### Finding the biaxial strain in the (110) plane at which ZrHfN2 (P4/nmm) reaches a target density

The question addressed here is which biaxial strain in the (110) plane brings the density of ZrHfN2 (P4/nmm) to 10.874 g/cm³, to within 0.030 g/cm³, and it is answered by a series of PBEsol calculations with VASP. Within the present set of calculations, the setting can take only the values -3.6, -2.4, -1.2 and 0 %, and values in between are not accessible.

A first calculation at -2.4 % gives a value of 11.103 g/cm³.

As the current result is too high and stretching a crystal usually lowers its density, the search continues on the side this indicates, with -1.2 %. That run gives 10.889 g/cm³. That is close enough to the target, so the search stops at this point, having taken two runs.